Finding the biaxial strain in the (001) plane that gives BaTiO3 (cubic perovskite) the wanted minimum direct gap

The question here is at which biaxial strain in the (001) plane the minimum direct gap of BaTiO3 (cubic perovskite) reaches 2.196 eV, within 0.010 eV. I answer it with calculations using r2SCAN in GPAW. The setup allows runs at -1.2, 0, +1.2 and +2.4 %, with no settings in between or beyond these.

The run at +1.2 % comes out at 2.223 eV.
Too high so far. Since a single run gives no direction, a second one follows at 0 %, with 2.284 eV.
That moved away from the target. Going the other way, to +2.4 %, gives 2.166 eV.
Between +1.2 % and +2.4 % the result passes the target of 2.196 eV, but neither of these two neighbouring settings lands within the tolerance. The nearest result is 2.223 eV, from +1.2 %. A straight-line estimate puts the target at about +1.8 %.